## Finding the biaxial strain in the (0001) plane that gives GaBPN (P3m1) a chosen c-axis lattice thermal conductivity at 300 K

The task is to find the biaxial strain in the (0001) plane at which GaBPN (P3m1) has a c-axis lattice thermal conductivity at 300 K of 134.98 W/(m K). A result within 2.00 W/(m K) counts. We use PBEsol in VASP. We can only run the calculation at a fixed set of settings. These are -3.6, -2.4, -1.2 and 0 %.

We begin with a run at 0 %. It returns 92.19 W/(m K). The first run sat at the edge of the available settings. Its result was too low, so every remaining candidate lies on one side. We try -2.4 % and get 121.79 W/(m K). Draw a straight line through the last two runs. It reaches the target at about -3.5 %. The nearest available setting is -3.6 %. It gives 135.04 W/(m K). This is within the tolerance, and the search ends. In total we made three runs.

For reference, the next table repeats each run from the text above, in the sequence in which the runs were carried out.

| strain (%) | c-axis lattice thermal conductivity at 300 K (W/(m K)) |
|---|---|
| 0 | 92.19 |
| -2.4 | 121.79 |
| -3.6 | 135.04 |